# Screening of crystals of the CdI2 type for a target Fermi velocity

LDA calculations in PySCF are used to identify, among 11 crystals of the CdI2 type, a crystal whose Fermi velocity equals 3.63 ×10⁵ m/s within 0.10 ×10⁵ m/s. One candidate is calculated at a time. The geometries used here were obtained from an earlier relaxation with PBE+D3(BJ). The following table gives the mean atomic mass of each candidate, which is known in advance.

```
candidate	mean atomic mass (u)
RuS2	55
NbS2	52
MoSe2	85
SnTe2	125
CrBr2	71
HfTe2	145
MoS2	53
TiS2	37
TaS2	82
NbSe2	84
WS2	83
```

Candidates are selected on the basis that, for crystals of the CdI2 type, earlier results mostly link a higher mean atomic mass with a higher Fermi velocity.

HfTe2 is calculated first and gives 5.23 ×10⁵ m/s. The result lies above the target, and the next candidate is therefore SnTe2, whose mean atomic mass is lower at 125 u. A value of 9.38 ×10⁵ m/s is obtained. Contrary to expectation, the result for SnTe2 departs further from the target. The mean atomic mass thus provides only a partial guide, and the search goes on. As the result is too high, TiS2 is calculated next, its mean atomic mass of 37 u being lower. It yields 3.61 ×10⁵ m/s. A value of 3.61 ×10⁵ m/s is obtained for TiS2, which meets the target of 3.63 ×10⁵ m/s, and the search is concluded after three runs.